### PdPt3Si3Ge (Pm): biaxial strain in the (010) plane required for a specified density

For PdPt3Si3Ge (Pm), the biaxial strain in the (010) plane is varied until the density reaches 11.55 g/cm³ within 0.01 g/cm³. All runs use PBEsol in GPAW 26.7.0. Calculations can be performed at -0.5, 0, +0.5 and +1 % only.

A first calculation at 0 % gives 11.59 g/cm³. It is known that stretching a crystal usually lowers its density. As the value so far is too high, +0.5 % is the appropriate next setting. It yields 11.55 g/cm³. This is within the tolerance of the target, and the search ends after two runs.